## InAlN2 (P3m1): setting the mean nearest-neighbour distance by changing the strain along [0001] under uniaxial stress

The target is a mean nearest-neighbour distance of 1.994 Å for InAlN2 (P3m1), with a tolerance of 0.001 Å. The strain along [0001] under uniaxial stress is varied, and each setting is calculated with PBEsol in VASP. Only the values -1.5, 0, +1.5 and +3 % can be sampled in the calculations.

The starting point is 0 %. It gives 1.978 Å. The value is too low at this point. We moved to +1.5 %, since stretching a crystal usually moves its atoms apart. The new value is 1.986 Å. A straight line through the last two runs reaches the target at about +3.0 %. The nearest available setting is +3 %, which gives 1.995 Å. This is within the tolerance of the target. The search ends here.